At which pressure does the lattice parameter b of Ta4Co6CuRh (Cm) reach 4.8063 Å, within 0.0020 Å? We answer this with SevenNet-l3i5 calculations in SevenNet 0.13.0. Only the settings 0, 1.5, 3 and 4.5 GPa are available for runs.

Starting at 0 GPa, the result is 4.8107 Å. The current result is too high, and pressure usually shortens the lattice parameters. The search therefore moves to 3 GPa and obtains 4.7946 Å. From a linear estimate the target lies at about 0.8 GPa. Running at the nearest setting, 1.5 GPa, yields 4.8023 Å. The closest result is 4.8023 Å for 1.5 GPa, which is still outside the tolerance. Its neighbour setting gives a result on the other side of 4.8063 Å, so the target lies between 0 GPa and 1.5 GPa. A straight line through both results crosses the target at about 0.8 GPa.